Aim: find the share of Ti replaced by Co at which Ti (hcp) has a density of 4.6 g/cm³, within 0.2 g/cm³. Method: PBE, run in VASP. Runs are possible only at 0, 16.7, 50 and 100 %.

Starting at 100 %, the value comes out at 9.1 g/cm³. Since the first run sat at the edge of the available settings and its value was too high, the remaining settings all lie on one side. Of these, 50 % is tried next and gives 6.7 g/cm³. A straight line through the last two runs reaches the target at about 6 %. The nearest available setting, 0 %, gives 4.6 g/cm³. That meets the target of 4.6 g/cm³ within the tolerance, so no further runs are needed.